The aim of this series of runs is to find the pressure at which the density of InNi2 (P6_3/mmc) reaches 9.36 g/cm³, within 0.02 g/cm³. Each run is a PET-OMat-S calculation in UPET 0.3.1. Calculations in this data set can be run only at 0, 1.5, 3, 4.5 and 6 GPa, and no intermediate settings are available.

The search begins at 0 GPa, where the result is 9.17 g/cm³. The value so far was too low, and since pressure raises the density, the search moved to 3 GPa, which gave 9.37 g/cm³. With this the search was complete, since the result is within the tolerance. The interpolated setting for exactly 9.36 g/cm³ lies at about 2.85 GPa.